The search covers 13 crystals of space group Fm-3m that contain oxygen. Sought: a lattice parameter a of 8.26 Å within 0.03 Å, calculated with PET-MAD-S 1.6+D3(BJ) in UPET, one candidate per run.

The mean atomic mass is already known for each candidate:

\begin{tabular}{lr}
\hline
candidate & mean atomic mass (u) \\
\hline
Ba2ZrTiO6 & 51.0 \\
Ba2CaMoO6 & 50.7 \\
Ca2ZrSnO6 & 38.6 \\
Ba2TiSnO6 & 53.7 \\
V2CdO6 & 34.5 \\
SrTi2PbO6 & 48.7 \\
CaV2O6 & 26.4 \\
Sr2TiSnO6 & 43.8 \\
SrV2O6 & 31.7 \\
MgV2O6 & 24.7 \\
Ba2TiPbO6 & 62.6 \\
Ba2MgSO6 & 42.7 \\
Sr2CaWO6 & 49.5 \\
\hline
\end{tabular}

Earlier results for crystals of space group Fm-3m that contain oxygen show that a higher mean atomic mass mostly goes with a larger lattice parameter a. This guides the choice of the next candidate.

Starting with MgV2O6, the lattice parameter a comes out as 7.34 Å. A higher mean atomic mass should raise the result. Candidate Ba2TiSnO6 (53.7 u) gives 8.10 Å. A linear estimate through the last two points gives a mean atomic mass of about 59.8 u. Candidate Ba2TiPbO6 (62.6 u) is nearest and gives 8.26 Å. This crystal meets the target within tolerance, found after three runs. End of search.